**Which pressure gives BaS (rock salt) the density we want**

Take BaS (rock salt). Which pressure gives it a density of 4.13 g/cm³, to within 0.01 g/cm³? We'll find out by running PBE in CP2K. The choices are 0, 1, 2 and 3 GPa. Those are the only settings we can run.

We start at 3 GPa. That gives 4.40 g/cm³.

The last value was too high. We know pressure raises the density. That tells us the side to search. 1 GPa is next, and it gives 4.22 g/cm³.

The straight line through the last two results reaches the target near 0.0 GPa. So next is 0 GPa, the closest we have. That gives 4.13 g/cm³.

That is within the tolerance. We stop here.

To sum up, here are all the runs in the order we made them.

<table>
<tr><th>pressure (GPa)</th><th>density (g/cm³)</th></tr>
<tr><td>3</td><td>4.40</td></tr>
<tr><td>1</td><td>4.22</td></tr>
<tr><td>0</td><td>4.13</td></tr>
</table>